Screening crystals that contain nickel for a target elastic constant C12

The aim is to find, among 12 crystals that contain nickel, a crystal whose elastic constant C12 is 153.87 GPa to within 5.00 GPa. Candidates are calculated one after another using PBEsol in GPAW.

The formation energy of each candidate is known from earlier calculations and is listed below.

| candidate | structure | formation energy (eV/atom) |
|---|---|---|
| AlNiRhRu | F-43m | −0.296 |
| TiNi3 | Cu3Au type | −0.498 |
| NiRu2Mo | P-6m2 | 0.124 |
| TiNi | CsCl type | −0.370 |
| YNi2 | cubic Laves | −0.445 |
| NiW3 | Cu3Au type | 0.167 |
| Ni3Ge | Cu3Au type | −0.344 |
| NiCu3 | Cu3Au type | 0.017 |
| TaNiSi | half-Heusler | −0.379 |
| Li2NiH4 | I4/mmm | −0.273 |
| ZnNi | P4/mmm | −0.274 |
| ZrNiGe | half-Heusler | −0.854 |

Previous calculations on crystals that contain nickel show that a higher elastic constant C12 is mostly found together with a higher formation energy. The next candidate is chosen with this in mind. Calculation begins with Ni3Ge, which gives 172.50 GPa. Since the value exceeds the target, the next candidate has a lower formation energy. This is TaNiSi (−0.379 eV/atom), which yields 151.09 GPa. This crystal therefore meets the requirement, and the search concludes after two runs.